# SrSnS3 (R3m): finding the pressure that gives a chosen density

At what pressure does the density of SrSnS3 (R3m) reach 4.252 g/cm³, within 0.010 g/cm³? Calculations with PET-OMat-S in UPET answer this question. Runs are possible at 0, 1, 2 and 3 GPa and at no other setting.

We begin at 0 GPa. The result is 4.097 g/cm³. The value so far is too low. It is known that pressure raises the density. The next setting is therefore 1 GPa, on the side this points to. It gives 4.181 g/cm³.

The last two runs define a straight line. It meets the target at roughly 1.8 GPa, so the next run is at 2 GPa. The value is 4.258 g/cm³. This meets the target of 4.252 g/cm³ within the tolerance. The search stops after three runs.